This section identifies which of 10 crystals that contain sulfur has a minimum direct gap of 0.725 eV, within 0.060 eV. We calculated candidates one by one with WC in Elk. We took the structures from earlier relaxations with r2SCAN.

For each candidate, the table gives the known mean atomic mass.

| candidate | mean atomic mass (u) |
|---|---|
| Pb2SeS (P3m1) | 131.4 |
| Be4SeS3 (P-43m) | 26.4 |
| Zn4SeS3 (P-43m) | 54.6 |
| Cd4SeS3 (P-43m) | 78.1 |
| BeCdSeS (Pmm2) | 58.1 |
| La2SO2 (P-3m1) | 68.4 |
| Zn5SeS4 (I-4m2) | 53.4 |
| CdS (wurtzite) | 72.2 |
| Cu2S (Pn-3m) | 53.1 |
| MgPbS2 (P3m1) | 73.9 |

The choice of candidates followed a trend from earlier results for crystals that contain sulfur. In these, the minimum direct gap mostly falls as the mean atomic mass rises.

1. For Zn4SeS3, the first candidate, the minimum direct gap is 1.690 eV.
2. To lower the result, we chose Cd4SeS3, whose mean atomic mass is higher (78.1 u). This gives 0.762 eV.

Its value matches 0.725 eV within the tolerance, so this crystal is the one we looked for.